Out of 13 crystals of two elements, I looked for one with a density of 4.8 g/cm³, within 0.2 g/cm³. Each candidate was calculated in turn using LDA in the unnamed code. The mean atomic mass of each candidate is already known and is listed in the table below.

| candidate | structure | mean atomic mass (u) |
|---|---|---|
| PbO2 | P4_2/mnm | 79.73 |
| ZrSe2 | CdI2 type | 83.06 |
| Ti2C | Fd-3m | 35.91 |
| Ti3Sn | P6_3/mmc | 65.58 |
| Ti5Si | R32 | 44.57 |
| Zn3Rh | I4/mmm | 74.76 |
| PtSn2 | fluorite | 144.17 |
| YB6 | Pm-3m | 21.97 |
| Fe3Rh | Fm-3m | 67.61 |
| In2Sb | P6_3/mmc | 117.13 |
| SiO2 | P3_221 | 20.03 |
| AgB2 | P6/mmm | 43.16 |
| CsH | rock salt | 66.96 |

Previous results indicate that, for crystals of two elements, those with a higher mean atomic mass tend to have a higher density as well. I used this to select the candidates.

I began with Ti3Sn, which gives 6.5 g/cm³. The value is above the target, so the next candidate has a lower mean atomic mass. This is AgB2 (43.16 u), which gives 7.2 g/cm³. Contrary to the rule of thumb, AgB2 is further from the target, so other factors besides the mean atomic mass must play a part. The search continues. Since the result is too high, I moved to SiO2, whose mean atomic mass is lower at 20.03 u, and this gives 2.7 g/cm³. Based on a straight line through the last two results, the mean atomic mass needed is about 30.82 u. The closest remaining candidate is Ti2C (35.91 u), giving 4.7 g/cm³. Since this is within the tolerance, the search ended here with the crystal that was being looked for, having needed four runs.